A search over the share of Te replaced by S for a target lattice parameter a of SnPb4Te4Se (Imm2)

The aim is to find the share of Te replaced by S at which the lattice parameter a of SnPb4Te4Se (Imm2) equals 4.4483 Å to within 0.0200 Å. I use PBE calculations carried out with GPAW. I could only run calculations at 0, 25, 50, 75 and 100 %, so the answer is restricted to these settings.

At 0 %, the first calculation yields 4.5589 Å. My first result, obtained at one limit of the settings, exceeded the target. With only one direction left to explore, I ran 50 % next and obtained 4.3940 Å. Following a straight line through the last two runs, the target should lie near 34 %. The nearest available setting, 25 %, gives 4.4623 Å. This matches the target of 4.4483 Å within the tolerance, so I stopped the search after three runs.